This section determines the pressure for which the minimum direct gap of AlPO4 (P3_221) is 6.34 eV within 0.04 eV. All runs use PBE in VASP. Runs are available at 0, 5, 10, 15 and 20 GPa and at no intermediate or further settings.

The run at 0 GPa is the first and gives 5.59 eV. The first run used a setting at one end of the available range, and the result was too low. Only settings on one side are therefore left, and 10 GPa was run next. It gave 6.10 eV.

From the last two runs, a linear estimate gives roughly 14.7 GPa. The next run is therefore at 15 GPa, the nearest possible setting, and gives 6.24 eV. The straight line through the two most recent results crosses the target at about 18.6 GPa. At 20 GPa, the nearest setting available, the result is 6.36 eV. Since this is close enough to 6.34 eV, the search is complete.